The aim is to find which of 12 crystals that contain arsenic has a minimum direct gap of 1.52 eV, within 0.06 eV. The minimum direct gap is calculated with PBEsol in SIESTA 5.4.2, one candidate at a time. All crystals were first relaxed with r2SCAN, and the calculations were then performed on the relaxed structures. The mean atomic mass of each candidate is known beforehand and appears in the table below.

```
candidate           mean atomic mass (u)
GaAlAs2 (P3m1)                        62
Al5As3P2 (Imm2)                       42
AlGa7As8 (Pm)                         70
Na3AsSe3 (R3c)                        54
Cs4CdAsP (R3m)                       107
Al7Sb6As (R3m)                        71
B7Sb2As2P3 (R3m)                      40
AlAs (zinc blende)                    51
TaAsO4 (P-4m2)                        53
Al2Ga6AsP7 (P3m1)                     48
B3SbAsP (Cm)                          43
Ga3B2As5 (R3m)                        61
```

The search is guided by a trend seen in earlier results for crystals that contain arsenic, where a higher mean atomic mass mostly comes with a smaller minimum direct gap.

The first calculation, for AlAs, yields a minimum direct gap of 2.06 eV.

As the result exceeds the target, we turn to a crystal with a higher mean atomic mass, namely AlGa7As8 (70 u), which yields 0.66 eV.

A straight line through the last two results puts the target at a mean atomic mass of about 58 u. Of the crystals left, Ga3B2As5 comes nearest (61 u), and it gives 0.19 eV.

The result for Ga3B2As5 moved away from the target, contrary to the rule of thumb, so the mean atomic mass is evidently not all that counts. The search continues. As the result falls short of the target, we turn to a crystal with a lower mean atomic mass, namely TaAsO4 (53 u), which yields 1.49 eV.

This crystal is therefore the one that was looked for, and the search ends here.